## Locating the pressure at which Al2SbP (R3m) attains a given lattice parameter c

We seek the pressure at which the lattice parameter c of Al2SbP (R3m) equals 20.1846 Å to within 0.0090 Å. The calculations use PBE+D3 as implemented in CP2K. Runs are limited to 0, 0.5, 1 and 2 GPa, and no intermediate settings are available.

Starting at 0 GPa, we obtain 20.2774 Å.

Physically, pressure usually shortens the lattice parameters. As the value so far is too high, the next run was made with 1 GPa, which yields 20.1819 Å.

The target value is thus reached within the tolerance, and the search ends at this point.